# Selecting from crystals of space group C2/m by volume per atom

The question is which of 13 crystals of space group C2/m comes within 0.40 Å³ of a volume per atom of 11.29 Å³. Calculations with PBE in VASP 6.6.1 check one candidate at a time.

For every candidate, the mean atomic mass is known in advance:

| candidate | mean atomic mass (u) |
|---|---|
| Ni5S8 | 42.30 |
| Zn13Fe | 64.70 |
| Y8Fe5C12 | 45.38 |
| Ba2Ni5Ge4 | 78.06 |
| LaTiFe4Si4 | 52.25 |
| Sc2InN3 | 41.13 |
| RbYAg8 | 103.73 |
| Mn3FeTe4 | 91.38 |
| Fe3Ni2AgPt6 | 130.27 |
| HfWSi4 | 79.11 |
| Ga3Ge | 70.45 |
| Er2CoSi2 | 89.92 |
| ZrTi3O8 | 30.23 |

The choice follows a trend seen in earlier results for crystals of space group C2/m. Those with a higher mean atomic mass mostly have a larger volume per atom. For Zn13Fe, the first candidate, the calculation gives 14.63 Å³. Since the value is too high, we choose Sc2InN3, whose mean atomic mass is lower at 41.13 u. Its result is 12.04 Å³. The last two results, joined by a straight line, call for a mean atomic mass near 34.30 u. Among the candidates left, ZrTi3O8 at 30.23 u comes nearest and gives 11.26 Å³. That is within the tolerance, so this crystal is the one sought. The search stops here.